# Adjusting pressure in AlGaIn2S6 (P-6m2) until the volume per atom matches the target

I am searching for the pressure that brings the volume per atom of AlGaIn2S6 (P-6m2) to 21.154 Å³, within 0.020 Å³. Each run is a PBE calculation in VASP. For this, I am restricted to runs at 0, 0.5, 1 and 1.5 GPa.

I started at 0 GPa and got 21.446 Å³. Result is too high. From physics, pressure lowers the volume per atom. Next I ran 0.5 GPa, and it gave 21.304 Å³. By a straight line through the last two results, the target lies at about 1.03 GPa. I ran the nearest setting, 1 GPa, and got 21.168 Å³. This is within tolerance, so the search ends after three runs.